Task: find the share of Be replaced by Zn at which the lattice parameter a of BeCu (CsCl type) reaches 3.8914 Å, within 0.0200 Å. Calculations use PBEsol in VASP 6.6.1. We can run at 0, 33.3, 66.7 and 100 % and at no other setting.

The first run is at 100 %. It gives 4.1181 Å. The first run used a setting at the end of the range. Its result was too high. Only settings on one side remain. The next run uses 33.3 %. It gives 3.8815 Å. That meets the target of 3.8914 Å within the tolerance. No further runs are needed. Interpolated estimate for exactly 3.8914 Å: about 36.1 %.